The question here is at which strain along [0001] under uniaxial stress the mean nearest-neighbour distance of AlCuAg (P3m1) reaches 2.601 Å, within 0.003 Å. We answer it with PET-OMAD-S calculations in UPET. The available settings are limited to -2.4, -1.2, 0, +1.2 and +2.4 %.

At +2.4 %, the first calculation yields 2.615 Å. Our current value is too high, and stretching a crystal usually moves its atoms apart. The search therefore moves to 0 %, which gives 2.588 Å. The last two runs, joined by a straight line, put the target at roughly +1.2 %. At +1.2 %, the closest setting to that, the result is 2.602 Å. This lies within the tolerance around the target of 2.601 Å, and the search stops after three runs.

To close this part, the table below shows each of the runs in turn, in the order they were made.

| strain (%) | mean nearest-neighbour distance (Å) |
|---|---|
| 2.4 | 2.615 |
| 0 | 2.588 |
| 1.2 | 2.602 |